# A search of crystals with the cubic perovskite structure for a chosen minimum direct gap

Calculations with G0W0@PBE in VASP 6.6.1 are used, one candidate at a time, to find which of 11 crystals with the cubic perovskite structure reaches a minimum direct gap of 2.550 eV, allowing 0.200 eV. All structures were first relaxed with PBEsol, and the properties were then calculated on those geometries.

The candidates are listed below together with their known mean atomic mass.

| candidate | mean atomic mass (u) |
|---|---|
| CsMgF3 | 42.84 |
| CsPbF3 | 79.42 |
| CsCaH3 | 35.20 |
| TlPbI3 | 158.46 |
| AlBiO3 | 56.79 |
| LaScO3 | 46.37 |
| LaGaO3 | 51.33 |
| MgTiO3 | 24.03 |
| CsPbBr3 | 115.96 |
| BaLiCl3 | 50.12 |
| SrHfS3 | 72.46 |

The choice is guided by earlier results for crystals with the cubic perovskite structure, in which the minimum direct gap mostly falls as the mean atomic mass rises. Starting with CsPbF3, the calculation gives 4.426 eV. To bring the result down, a crystal with a higher mean atomic mass is needed, and CsPbBr3, with a mean atomic mass of 115.96 u, gives 2.503 eV. The value is close enough to the target of 2.550 eV, so the search ends with this crystal.